To find a crystal among 8 crystals that contain nitrogen with a band gap of 5.0 eV (within 0.1 eV), I calculated candidates one at a time using AM05 in VASP.

Based on earlier calculations, the candidates have the following mean nearest-neighbour distance:

| candidate | structure | mean nearest-neighbour distance (Å) |
|---|---|---|
| Be2SiSnN4 | I-4 | 1.8091 |
| Hf2CN | P4/mmm | 2.2663 |
| Al3BP2N2 | P-4m2 | 1.9533 |
| CrInCN | P4/mmm | 2.2194 |
| CdNi3N | Pm-3m | 2.0558 |
| Ga3AsN2 | I-4m2 | 2.0661 |
| BN | wurtzite | 1.5592 |
| GaN | P6_3/mmc | 1.9031 |

Among crystals that contain nitrogen, a larger mean nearest-neighbour distance mostly goes with a smaller band gap, at least in earlier results. That is a useful guide here. I began with Al3BP2N2 and got a band gap of 0.2 eV. Since the result is below the target, I picked BN, with a smaller mean nearest-neighbour distance of 1.5592 Å, and got 5.0 eV. Close enough: this is the crystal that was wanted.